### Screening films that contain germanium by ionisation energy

Among 11 films that contain germanium, the search looks for an ionisation energy of 5.5 eV, within 0.1 eV. Each candidate receives its own calculation with PBEsol in Quantum ESPRESSO. Earlier calculations provide the mean nearest-neighbour distance of every candidate. The table shows these values.

| candidate | crystal structure | film | mean nearest-neighbour distance (Å) |
|---|---|---|---|
| Al2Ga2GeO8(001) | C2/m | 15.2 Å | 1.83 |
| SiGeO4(100) | Cmmm | 12.1 Å | 1.77 |
| Si3Ge5C2(11-20) | R3m | 3.6 Å | 2.04 |
| MgGeN2(010) | Pna2_1 | 16.6 Å | 1.89 |
| SiGe2Pb(11-20) | P3m1 | 8.3 Å | 2.48 |
| Zn2GeO4(110) | I-42d | 12.6 Å | 1.81 |
| GeSnPbC(11-20) | P3m1 | 4.0 Å | 2.23 |
| Si2GeC(010) | Cm | 3.4 Å | 1.93 |
| ZnGeN2(11-20) | R3m | 8.0 Å | 1.85 |
| TiGeO4(010) | Cmmm | 9.6 Å | 1.88 |
| Ti2NiPtGe2(11-20) | R3m | 8.1 Å | 2.39 |

Earlier results for films that contain germanium show that those with a larger mean nearest-neighbour distance mostly have a lower ionisation energy. This guides the choice of candidates.

1. The search starts with TiGeO4(010), whose ionisation energy comes out at 7.5 eV.
2. Too high. A candidate with a larger mean nearest-neighbour distance follows, namely GeSnPbC(11-20) at 2.23 Å, and yields 4.5 eV.
3. A straight line through the last two results puts the target at a mean nearest-neighbour distance of about 2.11 Å. Among the remaining candidates, Si3Ge5C2(11-20) comes nearest (2.04 Å) and gives 4.7 eV.
4. That is too low, so the next candidate has a smaller mean nearest-neighbour distance: MgGeN2(010), with a mean nearest-neighbour distance of 1.89 Å. It gives 5.5 eV.

This crystal meets the target of 5.5 eV, so no further candidate follows.